We search 14 crystals that contain scandium for a mean nearest-neighbour distance of 1.6754 Å, within 0.0200 Å, calculating one candidate after another with LAK as implemented in VASP 6.6.1.

The candidates and their known mean atomic mass are as follows.

```
candidate	mean atomic mass (u)
ScTaSn2O6 (Fm-3m)	56
ScGaInN3 (P3m1)	45
ScBiO3 (P3m1)	60
ScAl2B3N6 (P31m)	18
Sc2O3 (P-3m1)	28
YSc4N5 (Immm)	34
ScAl2InO6 (P-3m1)	31
La2ScInO6 (Fm-3m)	53
La2ScGaO6 (Fm-3m)	49
Sc2AlInO6 (R3)	33
ScB2 (P6/mmm)	22
YScInN3 (P3m1)	48
ScAl3 (Cu3Au type)	31
Sr2ScNbO6 (I4/m)	41
```

The choice is guided by earlier results for crystals that contain scandium: those whose mean atomic mass is higher mostly have a mean nearest-neighbour distance that is larger.

The search opens with ScB2, and its mean nearest-neighbour distance is 2.0619 Å. Since the result is above the target, the next candidate should have a lower mean atomic mass. We pick ScAl2B3N6 (18 u), which gives 1.6624 Å. That settles it: this is the crystal the search set out to find.